### Screening crystals of space group P3m1 by mean nearest-neighbour distance

Among 11 crystals of space group P3m1, which one has a mean nearest-neighbour distance of 2.107 Å, to within 0.030 Å? Each candidate is calculated in turn with SevenNet-0, using SevenNet. The table below lists the mean atomic mass of each candidate, which is already known.

```
candidate	mean atomic mass (u)
Al2Cu2Au3Sn2	112.2
YScO3	36.4
Ti2Cu3Ag	65.7
Cd2SnTeSe2	104.8
PdPtAsI	125.8
Mn5HgSe2S4	63.5
ZrTiNbO6	36.4
Sn3TeSeS	99.1
Zn3TeS2	64.6
AgPt2Ru	149.8
GaAl3N4	25.8
```

In earlier results for crystals of space group P3m1, crystals with a higher mean atomic mass have usually had a larger mean nearest-neighbour distance. The search makes use of this trend.

For Zn3TeS2, the first candidate, the calculated mean nearest-neighbour distance is 2.411 Å. Since the value is too high, we try GaAl3N4, whose mean atomic mass is lower at 25.8 u. The result is 1.914 Å. This is too low, so the next candidate should have a higher mean atomic mass: ZrTiNbO6, with 36.4 u. It gives 2.122 Å. As this falls within the tolerance, the search ends with this crystal, after three runs in total.